Using SevenNet 0.13.0 with SevenNet-0+D3(BJ), we vary the strain along [100] under uniaxial stress for LaYAl2O6 (I-42m) until its transverse strain comes to 0.219 %, within 0.040 %. We can run the calculation at -1.6, -0.8, +0.8 and +1.6 %, but not at any other setting.

Starting from +1.6 %, the calculation returns -0.389 %.

The current result is too low, and a crystal that is stretched in one direction usually shrinks across it. The search accordingly continues with +0.8 % and obtains -0.198 %.

A straight line through the last two runs reaches the target at about -0.95 %. The nearest available setting is -0.8 %, which gives 0.203 %.

The result is close enough to 0.219 %, and no further runs are needed.